# Searching crystals with the zinc-blende structure for a given elastic constant C44

Which of these 10 crystals with the zinc-blende structure has an elastic constant C44 of 57.4 GPa, within 1.0 GPa? We'll check them one by one, using WC in GPAW 26.7.0.

The table below shows the volume per atom for each candidate. We have these from earlier calculations.

| candidate | volume per atom (Å³) |
|---|---|
| CdSe | 28.0 |
| BP | 11.6 |
| ZnTe | 27.8 |
| GeSn | 28.6 |
| HgTe | 34.6 |
| MgSe | 26.2 |
| TiC | 12.9 |
| InP | 25.3 |
| MgS | 22.6 |
| MgTe | 33.4 |

For crystals with the zinc-blende structure, a larger volume per atom mostly goes with a lower elastic constant C44. That is what earlier results show. So it guides our choice.

1. The first run is MgS, and it gives 27.6 GPa.
2. The value is too low, so we move to a smaller volume per atom. We take TiC (12.9 Å³) and get 56.8 GPa.

This crystal fits. The search ends here.